**A search among crystals that contain manganese for a given mean nearest-neighbour distance**

To find a crystal among 10 crystals that contain manganese whose mean nearest-neighbour distance equals 1.69 Å within 0.04 Å, we calculated the mean nearest-neighbour distance candidate by candidate using PBEsol in Quantum ESPRESSO. The mean atomic mass of each candidate is already known and is listed in the following table.

```
candidate          structure  mean atomic mass (u)
Mn5Se8                  C2/m                 69.73
MnFeCo3Ni3              R-3m                 57.96
LiMnPO4                P-42c                 22.41
MnCoAg2O4              P-3m1                 49.20
SrMnO3      cubic perovskite                 38.11
NaMnPO4                 Pnma                 24.70
Mn5C2                   C2/c                 42.67
Mn8Cr                 I4/mmm                 54.61
Mn3Zn12Fe              Im-3m                 62.83
MnNiTe2                 R-3m                 92.21
```

The choice of candidates was guided by earlier results for crystals that contain manganese, in which a higher mean atomic mass mostly goes together with a larger mean nearest-neighbour distance.

The initial calculation, for Mn3Zn12Fe, gives 2.62 Å. As the value lies above the target, the search continued with NaMnPO4, which has a lower mean atomic mass of 24.70 u and gives 1.74 Å. A straight line through the last two results puts the target at a mean atomic mass of about 22.53 u. Of those left, LiMnPO4 comes nearest (22.41 u), and it gives 1.69 Å. This candidate is accordingly the crystal in question, which brought the search to an end.